For NbGa3 (I4/mmm), the question is which pressure gives a lattice parameter a of 3.7080 Å within 0.0060 Å. Each run is a PBE calculation in VASP. The answer is limited to the computed settings, which are 0, 5, 10 and 15 GPa.

Starting at 0 GPa, the run gives 3.8249 Å.
The current result is too high, and pressure usually shortens the lattice parameters. The search therefore moves to 5 GPa. This gives 3.7800 Å.
The last two results, joined by a straight line, point to about 13.0 GPa. At 15 GPa, the nearest setting, the result is 3.7085 Å.
With this run the target of 3.7080 Å is reached within the tolerance, after three runs in all.

The runs described above appear in the following table in order of execution.

```
pressure (GPa)	a (Å)
0	3.8249
5	3.7800
15	3.7085
```